At which strain along [001] under uniaxial stress does the uniaxial stress of MgCdSn2Se4 (Cmmm) come to 0.37 GPa, within 0.09 GPa? Calculations with SevenNet-l3i5 in SevenNet are used to answer this. Calculations are available only at the following settings: -1.6, -0.8, +0.8 and +1.6 %.

Run 1 is made at +1.6 % and gives 0.84 GPa. It is known that more stretching needs more tensile stress. As the value was too high, the search moved to +0.8 %, and the result was 0.42 GPa. With 0.42 GPa at +0.8 %, the target of 0.37 GPa is met. In total, two runs were made.